Which of these 8 crystals that contain oxygen has an effective electron mass of 0.39 mₑ, give or take 0.01 mₑ? One candidate at a time, rVV10 calculations in VASP 6.6.1 answer that. For the structures themselves, a prior relaxation with PBE was used.

Here is the band gap for each candidate, taken from earlier calculations:

| candidate | structure | band gap (eV) |
|---|---|---|
| SiGeSn2O8 | P2/m | 1.100 |
| CaHfO3 | cubic perovskite | 3.589 |
| SiGe2SnO8 | Pm | 1.366 |
| SiSn3O8 | P2/m | 1.058 |
| ZrTiSn2O6 | Pmm2 | 1.550 |
| ZrCdB2O6 | R-3 | 3.690 |
| SiGe3O8 | P2/m | 1.799 |
| Sr4Sb2O | I4/mmm | 0.940 |

To pick the next candidate, it helps that earlier results for crystals that contain oxygen show the effective electron mass mostly rising with the band gap: a larger band gap tends to mean a larger effective electron mass.

For SiGe2SnO8, the first candidate, the calculation gives 0.23 mₑ. Since the result is below the target, I picked CaHfO3, with a larger band gap of 3.589 eV, and got 0.38 mₑ. With that, the search is over, since this crystal meets the target within tolerance.